Search over thickness of a film with (010) faces for HfTiN (Cmmm). Goal: density of states near the Fermi level 0.82 states/eV per atom ± 0.01 states/eV per atom. Each run uses PBE in CP2K. Before these calculations, all structures had been relaxed with PBEsol. Runs are available only at 3.7, 7.5, 11.2 and 15 Å.

The search begins at 15 Å, with a result of 0.75 states/eV per atom.

The first run used the setting at one end of the range, and its value came out too low. That leaves only the settings on one side, so 7.5 Å is tried next. It gives 0.93 states/eV per atom.

The target lies between the results at 7.5 Å and 15 Å. Next run at 11.2 Å, between the two: 0.82 states/eV per atom.

The result lies within tolerance. Total: three runs.